## Screening of films with (110) faces that contain carbon by electron affinity

An electron affinity of 2.3 eV, within 0.1 eV, is the target of this search among 12 films with (110) faces that contain carbon. For each candidate, the electron affinity is obtained from a separate HSE06@PBE calculation in GPAW. Prior to these calculations, all structures were relaxed with PBEsol.

Below, each candidate is listed with its band gap from earlier calculations.

| candidate | crystal structure | film | band gap (eV) |
|---|---|---|---|
| Li4PC2N3(110) | Amm2 | 6.0 Å | 3.752 |
| BPC2(110) | P222_1 | 14.3 Å | 0.905 |
| Si3Ge2C3(110) | Fmm2 | 9.5 Å | 0.425 |
| BC2N(110) | P222_1 | 5.1 Å | 2.479 |
| HfC(110) | zinc blende | 7.1 Å | 1.033 |
| NaC(110) | I4_1/acd | 11.9 Å | 4.417 |
| SiCO4(110) | C222_1 | 4.4 Å | 8.415 |
| C(110) | diamond | 7.5 Å, H-capped | 2.946 |
| Si3GeC2(110) | C222_1 | 13.6 Å | 1.093 |
| SnC(110) | zinc blende | 3.6 Å, H-capped | 3.858 |
| InB3P4C8(110) | – | 11 Å, In at the surface | 0.703 |
| SiC(110) | zinc blende | 6.2 Å, H-capped | 3.438 |

Earlier results for films with (110) faces that contain carbon show that those with a larger band gap mostly have a smaller electron affinity. This is used to guide the choice of candidates.

The calculation of SnC(110) is carried out first and gives 1.6 eV.

The last result falls short of the target. A candidate with a smaller band gap is therefore calculated: BC2N(110) (2.479 eV), which yields 3.8 eV.

A linear estimate from the last two results places the target near a band gap of 3.419 eV. The closest remaining candidate is SiC(110), at 3.438 eV, which yields 2.3 eV.

The target is thereby met within the tolerance, and this crystal is taken as the one looked for.